The question is at which share of O replaced by F the distance to the site's neighbours of Mg4ZnO5 (C2/m) reaches 2.3679 Å, within 0.0100 Å. Calculations with MACE-MPA-0 in MACE provide the answer. Calculations are available only at 0, 6.67, 10 and 20 %, so the search is confined to these settings.

A first run at 6.67 % produces 2.2740 Å. This is too low, and a single run does not show in which direction to move, so a second calculation is made at 10 %. It gives 2.2819 Å. A further step in the same direction, to 20 %, yields 2.3623 Å. This lies within the tolerance, and the search ended there.